Question: at which biaxial strain in the (0001) plane does the maximum zone-centre phonon frequency without LO shift of MgGeN2 (R-3m) reach 656.99 cm⁻¹, within 3.00 cm⁻¹? Calculations with PBEsol in the unnamed code answer it. Runs are possible only at the following settings: -2, -1, 0, +1 and +2 %.

At +2 % the first run gives 640.05 cm⁻¹. With the first run at the edge of the range already too low, the remaining candidates all lie on one side. The next is 0 %, with 669.99 cm⁻¹. A linear estimate from the last two runs gives about +0.9 %. The next run uses the nearest setting, +1 %, and gives 655.01 cm⁻¹. The target is met at +1 % (655.01 cm⁻¹) after three runs.